**Picking a crystal with a set minimum optical phonon frequency from crystals that contain silicon**

The aim is to find, among 9 crystals that contain silicon, a crystal with a minimum optical phonon frequency of 186 cm⁻¹ within 4 cm⁻¹. Candidates are calculated one after another with PBEsol in VASP 6.6.1.

The table lists the bulk modulus of each candidate, taken from earlier calculations.

| candidate | bulk modulus (GPa) |
|---|---|
| Si3GeO8 (Pmmm) | 277.59 |
| Si2SnC3 (P3m1) | 183.66 |
| CaScSiH (P-6m2) | 59.31 |
| CoNiSi2 (P4/mmm) | 216.20 |
| CaGaSiH (P3m1) | 59.15 |
| PtIrSi (half-Heusler) | 261.06 |
| GaCuSiSe4 (I-4) | 43.92 |
| FeCo2Si6 (P-3m1) | 193.40 |
| BaSiO3 (Amm2) | 95.88 |

Within crystals that contain silicon, those with a higher bulk modulus have mostly shown a higher minimum optical phonon frequency in earlier results, and this guides the search. The search begins with CaGaSiH. Its minimum optical phonon frequency is 160 cm⁻¹. To bring the value up, the search moves to a higher bulk modulus. With 59.31 GPa, CaScSiH is chosen, and it gives 115 cm⁻¹. The rule of thumb did not hold for CaScSiH, whose result lies further from the target. The bulk modulus alone does not decide the outcome, and the search continues. Since the value is too low, we turn to FeCo2Si6, with a higher bulk modulus of 193.40 GPa. The result is 95 cm⁻¹. Against expectation, FeCo2Si6 gives a value further from the target, so the bulk modulus is only part of the picture. The search continues. Since the value is too low, we turn to PtIrSi, with a higher bulk modulus of 261.06 GPa. The result is 188 cm⁻¹. This is the crystal that was sought, and no further candidates need to be checked.